We searched among 10 crystals of two elements for one with an elastic constant C44 of 165 GPa, within 6 GPa, calculating the elastic constant C44 with PET-OMAD-S+D3(BJ) in UPET for one candidate at a time.

Earlier calculations provide the volume per atom for each candidate, and these values are collected in the following table.

```
candidate,structure,volume per atom (Å³)
BP,zinc blende,11.279
GaP,zinc blende,19.546
SnO2,rutile,12.013
TiO2,P4_2/mnm,10.156
InSb,wurtzite,33.343
CdSe,zinc blende,27.256
ZrO2,P4_2/nmc,10.861
BAs,zinc blende,13.312
AlN,zinc blende,10.312
HfO2,P4_2/nmc,10.662
```

Since earlier results for crystals of two elements show that a lower elastic constant C44 is mostly found where the volume per atom is larger, the search was directed accordingly. The initial calculation, for InSb, gives 16 GPa. This is below the target, so we turned to a crystal with a smaller volume per atom, namely BP (11.279 Å³), which gives 161 GPa. This candidate is accordingly the crystal in question, which brought the search to an end.